Which pressure gives La2SO2 (P-3m1) a linear thermal expansion coefficient at 300 K of 4.6 ×10⁻⁶/K, within 0.2 ×10⁻⁶/K? Runs with PBEsol in VASP 6.6.1 settle this. Only 0, 4, 8 and 16 GPa may be used as settings for the runs.

Run 1 at 0 GPa: 9.0 ×10⁻⁶/K. The first run, at the outermost setting, gave a value that is too high. With that, the search can only move in one direction. Next comes 4 GPa, with a result of 7.2 ×10⁻⁶/K. Linearly, the target would lie at about 9.8 GPa. The closest setting available is 8 GPa. It gives 6.1 ×10⁻⁶/K. A linear estimate from the last two runs puts the target near 13.5 GPa. We take the closest setting, 16 GPa, and obtain 4.5 ×10⁻⁶/K. That lies within the tolerance, and the search is complete after four runs.